We look for the share of Te replaced by S at which Sb2Te3 (single layer) has an ionisation energy of 5.089 eV, within 0.030 eV, and run r2SCAN calculations in VASP to find it. The crystal structures come from an earlier relaxation with LDA. For this question, the data set offers runs at 0, 33.3, 50 and 100 % and nowhere else.

Starting at 0 %, the calculation gives 4.881 eV. The search opens at the extreme setting, and the result falls short of the target. Settings on one side are all that is left, and the next run, at 33.3 %, yields 4.904 eV. The direction is right but the step is too small. A run further on, at 50 %, gives 5.083 eV. That matches the target of 5.089 eV within the tolerance, and the search ends after three runs.